TiTaO4 (I-4m2): solving for the strain along [100] under uniaxial stress that yields a given uniaxial stress

The question here is at which strain along [100] under uniaxial stress the uniaxial stress of TiTaO4 (I-4m2) reaches 1.827 GPa, within 0.100 GPa. We answer it with MACE-MPA-0 calculations in MACE. Only the following settings are available for runs: -2, -1, +1 and +2 %.

Running at +1 % first, we obtain 0.454 GPa. The current result is too low. It is known that more stretching needs more tensile stress, so the search continues with +2 %. This gives 1.774 GPa. The result falls within the tolerance, which completes the search.